Calculations with HSE06 in the unnamed plane-wave code show at which strain along [001] under uniaxial stress the volume per atom of Bi2SO2 (Pnnm) comes to 17.90 Å³, within 0.01 Å³. The calculations can be done at -0.5, 0, +0.5 and +1 % only.

A first run at +0.5 % gives 17.94 Å³.

The current result is too high. Because stretching a crystal usually gives it more volume, the search turned to 0 %, which gave 17.90 Å³. This matches the target within the tolerance, so the search ends after two runs.